At what pressure does the maximum zone-centre phonon frequency without LO shift of Zn3SeS2 (P3m1) reach 469.56 cm⁻¹, to within 1.00 cm⁻¹? This question is addressed here by calculations with Stillinger-Weber in LAMMPS. The set of settings at which calculations were possible is limited to 0, 1.5, 3 and 6 GPa.

A first run is made at 0 GPa, giving 460.74 cm⁻¹.

A value that is too low at an extreme setting leaves only one direction open. Accordingly, 1.5 GPa was examined next, and it gave 469.27 cm⁻¹.

This lies within the tolerance around the target of 469.56 cm⁻¹, and the search ends after two runs.